## Searching sheets that contain cadmium for a chosen ionisation energy

This search goes through 10 sheets that contain cadmium to find one with an ionisation energy of 8.8 eV, within 0.1 eV. The ionisation energy is calculated with PBE+D3(BJ) in Quantum ESPRESSO, one candidate at a time.

Since the mean nearest-neighbour distance of each candidate was calculated earlier, we can list it right away:

\begin{tabular}{lrr}
\hline
candidate & form & mean nearest-neighbour distance (Å) \\
\hline
CdF2 & turned 180°, F over F & 2.2769 \\
ZnCdBr2Cl2 & 2 layers & 2.5667 \\
ZnCdBr4 & 2 layers & 2.6698 \\
ZnCd3Cl8 & 2 layers & 2.5756 \\
CdHgCl4 & 2 layers & 2.6631 \\
CdBr2 & 2 layers & 2.7961 \\
ZnCdCl4 & 2 layers & 2.5121 \\
CdI2 & 3 layers & 3.0036 \\
ZnCd2Cl6 & single layer & 2.5523 \\
CaCdCl4 & single layer & 2.6795 \\
\hline
\end{tabular}

What do earlier results for sheets that contain cadmium tell us? Mostly, a larger mean nearest-neighbour distance goes together with a lower ionisation energy, and we will let this guide the choice.

To start, we calculate ZnCdCl4 and obtain 7.8 eV. This is too low, so a crystal with a smaller mean nearest-neighbour distance is taken next: CdF2, with 2.2769 Å. It gives 8.8 eV. Here we have found the crystal we wanted, after two runs.